# Finding the thickness of a hydrogen-capped film with (0001) faces at which Si (P6_3/mmc) attains a chosen minimum direct gap

At what thickness of a hydrogen-capped film with (0001) faces does Si (P6_3/mmc) reach a minimum direct gap of 1.402 eV, within 0.030 eV? I addressed this with a series of PBEsol calculations in Quantum ESPRESSO. Calculations can be carried out only at the following settings: 6.3, 9.5, 12.6 and 15.8 Å.

My first run used 15.8 Å and gave a value of 1.175 eV. My first run, at an end of the range of settings, fell short of the target. With every remaining setting on one side of it, I continued with 9.5 Å and obtained 1.393 eV. The result agrees with the target within the tolerance, and the search was complete after two runs.